# The Young's modulus across crystals that contain hydrogen and the search for a target value

The task is to find, among 11 crystals that contain hydrogen, a crystal whose Young's modulus is 45.00 GPa, within 3.00 GPa. Each candidate is calculated in turn with rev-vdW-DF2 as implemented in VASP. The formation energy of each candidate is known from earlier calculations and is listed in the following table.

```json
[
  {"candidate": "Zn3H4O5", "structure": "P-3m1", "formation energy (eV/atom)": -1.242},
  {"candidate": "NiH2O2", "structure": "P-3m1", "formation energy (eV/atom)": -0.901},
  {"candidate": "FeH2O2", "structure": "P-3m1", "formation energy (eV/atom)": -0.968},
  {"candidate": "Cd3H4O5", "structure": "P-3m1", "formation energy (eV/atom)": -1.099},
  {"candidate": "CdH2O2", "structure": "P-3m1", "formation energy (eV/atom)": -1.106},
  {"candidate": "HS", "structure": "P4_12_12", "formation energy (eV/atom)": -0.123},
  {"candidate": "MnH2O2", "structure": "P-3m1", "formation energy (eV/atom)": -1.153},
  {"candidate": "MgH2O2", "structure": "P-3m1", "formation energy (eV/atom)": -1.860},
  {"candidate": "SiH", "structure": "P-3m1", "formation energy (eV/atom)": 0.062},
  {"candidate": "Mg3H4O5", "structure": "P-3m1", "formation energy (eV/atom)": -2.029},
  {"candidate": "Sn2H2Se", "structure": "C2/m", "formation energy (eV/atom)": 0.013}
]
```

The choice of the next candidate follows a tendency seen in earlier results for crystals that contain hydrogen, where a higher formation energy mostly goes with a lower Young's modulus.

We start with CdH2O2, which gives 61.71 GPa. Since the result is too high, the next candidate should have a higher formation energy. We choose NiH2O2, with -0.901 eV/atom, and obtain 102.37 GPa. The calculation for NiH2O2 does not follow the rule of thumb, since the result moves away from the target. Other factors besides the formation energy matter, so we continue. With the result above the target, we continue with SiH, whose formation energy is higher at 0.062 eV/atom. It gives 46.62 GPa. No further crystals need to be examined, since this one meets the target within the tolerance.